The task is to locate the strain along [010] under uniaxial stress for which the volume per atom of TaRe (Cmmm) equals 16.326 Å³, with a tolerance of 0.005 Å³. All runs use PBE in CP2K. Runs can be carried out at -0.5, 0, +0.5 and +1 %, and at no other settings.

The first run, at 0 %, gives 16.292 Å³. It is known that stretching a crystal usually gives it more volume. With the current value too low, the search therefore continues at +0.5 %, where the result is 16.329 Å³.

Since the target of 16.326 Å³ is met within the tolerance, the search stops here. An interpolation between the calculated points places exactly 16.326 Å³ at about +0.459 %.